### Locating a chosen formation energy among crystals that contain indium

The task is to find, among 13 crystals that contain indium, one whose formation energy is −0.44 eV/atom within 0.09 eV/atom. Candidates are calculated one by one with PBEsol, using VASP 6.6.1. Earlier calculations give the volume per atom of each candidate, as listed in the following table.

| candidate | volume per atom (Å³) |
|---|---|
| Al3InSe6 (Cm) | 23.28 |
| GaIn5Sb3P3 (Pm) | 28.82 |
| InSi (I-4m2) | 20.63 |
| MgIn2 (Cmmm) | 23.89 |
| Al2GaInSb2P2 (Cm) | 25.56 |
| NbInO4 (Cmmm) | 12.33 |
| InB2N3 (Cmc2_1) | 8.16 |
| Sc2GaInN4 (Cmmm) | 11.18 |
| ScInN2 (Pmc2_1) | 14.78 |
| ZrInFeCo (F-43m) | 14.69 |
| LaSc3InN5 (Imm2) | 12.93 |
| CsInMo2O8 (P-3m1) | 20.03 |
| In3BSb4 (P-43m) | 29.76 |

Previous results for crystals that contain indium indicate that a larger volume per atom mostly comes with a higher formation energy. Candidates are chosen with this in mind.

The first candidate is MgIn2, whose formation energy comes out at −0.04 eV/atom. The result lies above the target. The next candidate therefore has a smaller volume per atom, namely CsInMo2O8 at 20.03 Å³, and gives −2.05 eV/atom. A linear estimate from the two latest results places the target near a volume per atom of 23.12 Å³. Among the remaining candidates, Al3InSe6 (23.28 Å³) is closest, and its result is −0.69 eV/atom. In this case the search yields no crystal that meets the requirement. According to the calculations and the rule that directed the choice of candidates, the volume per atom sought lies between 23.28 Å³ and 23.89 Å³. None of the untried crystals has a value there. The closest of the results, −0.69 eV/atom, was obtained for Al3InSe6 in the course of three runs.